Among 9 crystals of space group P4/mmm that contain molybdenum, one with an elastic constant C13 of 184.9 GPa is sought. The tolerance is 3.0 GPa. Candidates are calculated one after the other with PBEsol in VASP. For each candidate, the formation energy is known from previous calculations. The table collects these values.

| candidate | formation energy (eV/atom) |
|---|---|
| Ta2WMo3 | −0.15 |
| HfMoC2 | −0.46 |
| PtWMo2 | −0.08 |
| TiMoC2 | −0.51 |
| ZrMoC2 | −0.40 |
| Ti3Cu2Mo | −0.10 |
| WMo3 | −0.01 |
| NbMoC2 | −0.28 |
| Ta2VMo3 | −0.14 |

Earlier results for crystals of space group P4/mmm that contain molybdenum show a trend. Those with a higher formation energy mostly have a higher elastic constant C13. This guides the choice. The rule applies only to crystals of space group P4/mmm that contain molybdenum.

1. The opening candidate is ZrMoC2, with a result of 113.9 GPa.
2. The result is below the target. So a crystal with a higher formation energy comes next: Ti3Cu2Mo, at −0.10 eV/atom. It yields 125.5 GPa.
3. The result is too low. Next comes WMo3, with a higher formation energy of −0.01 eV/atom. Its value is 185.2 GPa.

This crystal is the one sought. The search ends.